**Finding the biaxial strain in the (100) plane at which Zn2BrN (Pnma) reaches a target density**

Here is how I found the biaxial strain in the (100) plane at which Zn2BrN (Pnma) has a density of 5.108 g/cm³, to within 0.010 g/cm³. All runs were done with PBE in VASP. Runs are possible only at -2.4, -1.2, 0, +1.2 and +2.4 %, so that is the set of settings to choose from.

The first setting was 0 %, with a result of 4.956 g/cm³. The value so far was too low, and since stretching a crystal usually lowers its density, the next setting had to lie on the side that corrects this. I chose -2.4 %, which gave 5.103 g/cm³. Since this lies within the tolerance, the search was complete after two runs.